**A target effective hole mass in crystals of space group Pnma**

Which of these 13 crystals of space group Pnma has an effective hole mass of 1.6 mₑ, within 0.1 mₑ? We'll check them one by one, using r2SCAN+D3(BJ) in VASP.

Here is what earlier calculations give for the minimum direct gap of each candidate.

| candidate | minimum direct gap (eV) |
|---|---|
| Se2C | 2.5 |
| CS2 | 3.3 |
| SbSeI | 1.7 |
| AsSI | 1.9 |
| BiIO | 2.5 |
| In2Se3 | 1.3 |
| BiSI | 2.1 |
| HgO | 1.8 |
| CO2 | 7.3 |
| SbSBr | 2.1 |
| SbSCl | 2.1 |
| Te2C | 1.2 |
| Sb2Se3 | 1.1 |

For crystals of space group Pnma, a larger minimum direct gap mostly goes with a larger effective hole mass. That is what earlier results show. So it guides our choice.

Start with BiIO. It comes out at 0.8 mₑ.

Below target. Next is CS2, whose minimum direct gap is larger, at 3.3 eV. We get 1.6 mₑ.

That is close enough to 1.6 mₑ. We are done after two runs.